## A target longitudinal speed of sound among crystals of three elements

Calculations with vdW-DF-cx in SIESTA 5.4.2 are run on one candidate at a time to find which of 9 crystals of three elements has a longitudinal speed of sound of 5.0 km/s, within 0.2 km/s.

Earlier calculations supply the mean nearest-neighbour distance for the candidates, tabulated here.

```
candidate,mean nearest-neighbour distance (Å)
LiMgAl (half-Heusler),2.76
CuScO2 (R-3m),1.91
ZnSiN2 (P3m1),1.79
In2AsP (P-4m2),2.61
Al2SbAs (P-4m2),2.55
HgPbTe2 (R-3m),3.09
RbCdSb (P4/nmm),3.21
AlGa2Sb3 (I-4m2),2.68
HfSiC2 (P-4m2),2.00
```

For crystals of three elements, earlier data link a larger mean nearest-neighbour distance to a lower longitudinal speed of sound in most cases, and this steers the selection.

First comes AlGa2Sb3. Its longitudinal speed of sound is 4.3 km/s. Below target. Next is Al2SbAs, whose mean nearest-neighbour distance is smaller, at 2.55 Å. It returns 5.1 km/s. The result is close enough to the target, and the search among crystals stops here.